### A target Fermi velocity among crystals that contain molybdenum

There are 11 crystals that contain molybdenum to choose from. We look for one with a Fermi velocity of 3.26 ×10⁵ m/s, within 0.20 ×10⁵ m/s, calculating one candidate at a time with TPSS in Quantum ESPRESSO 7.5. Before these calculations, the structures were relaxed with r2SCAN.

The table below lists the mean atomic masses of the candidates, which are already known.

```
candidate   structure  mean atomic mass (u)
TaMo3      Cu3Au type                 117.2
MoP         NiAs type                  63.5
NbMo        CsCl type                  94.4
NbMo             R-3m                  94.4
WMo              R-3m                 139.9
NbMo             Cmmm                  94.4
TiMoCN           P3m1                  42.5
WMo         CsCl type                 139.9
HfMoCN           P3m1                  75.1
TiRu2Mo        P4/mmm                  86.5
ZrMoCN           P3m1                  53.3
```

Earlier work on crystals that contain molybdenum shows a common tendency. Those with the higher mean atomic mass mostly also have the higher Fermi velocity. The next candidate is chosen with this in mind.

The search starts with WMo (CsCl type). The result is 6.29 ×10⁵ m/s. The next candidate, NbMo (CsCl type), has a lower mean atomic mass of 94.4 u, since the last result was too high. It gives 8.46 ×10⁵ m/s. Contrary to the rule of thumb, NbMo (CsCl type) takes the result further from the target. Other factors besides the mean atomic mass must play a part. We go on. The next candidate, TiMoCN, has a lower mean atomic mass of 42.5 u, since the last result was too high. It gives 2.58 ×10⁵ m/s. A linear estimate gives a mean atomic mass of about 48.5 u for the target. Of the candidates left, ZrMoCN lies closest, at 53.3 u. It gives 2.85 ×10⁵ m/s. The last two results define a straight line. It reaches the target at a mean atomic mass of roughly 69.7 u, so HfMoCN, at 75.1 u, is next. Its value is 3.12 ×10⁵ m/s. With this result the target is met within the tolerance. This crystal is the answer, and the search took five runs.